**Finding a crystal with a chosen effective hole mass among crystals of space group P31m**

This section searches 9 crystals of space group P31m for one with an effective hole mass of 0.40 mₑ. A deviation of 0.01 mₑ is allowed. Each candidate is calculated separately with r2SCAN+D3(BJ) in the unnamed code.

For each candidate, the band gap is already known from earlier work. The table shows these values.

| candidate | band gap (eV) |
|---|---|
| Ga12Te9Se2S | 0.764 |
| Zn3Hg3TeSe3S2 | 0.433 |
| Zn3Hg3Te2Se3S | 0.415 |
| B6SbP5 | 1.183 |
| Al3Ga2InP6 | 1.860 |
| B6Sb5P | 0.936 |
| AlGa2In3P6 | 1.484 |
| Ga6AsN5 | 1.498 |
| Al3In3SbAs3P2 | 1.271 |

Earlier results for crystals of space group P31m show a trend. Those with a larger band gap mostly have a larger effective hole mass. We use this to guide the choice.

For the first run, I chose Zn3Hg3Te2Se3S. Its calculated effective hole mass is 0.14 mₑ. This result is too low. So the next candidate should have a larger band gap. I chose Ga6AsN5, with a band gap of 1.498 eV. It gives 0.40 mₑ. The target of 0.40 mₑ is met within the tolerance. The search over crystals took two runs.